We looked for the biaxial strain in the (0001) plane that brings the strain normal to the plane of Li7NbO6 (R3) to -1.363 %, with a tolerance of 0.100 %, using PBEsol in the unnamed plane-wave code. Our choice was restricted to the settings we could actually run, which were -2, -1, +1 and +2 %.

The first run, at +1 %, gives -0.710 %. Since a crystal that is stretched in a plane usually gets thinner across it and our value was too high, it made sense to try +2 % next. That run gave -1.409 %. This is close enough to -1.363 %, and we are done after two runs.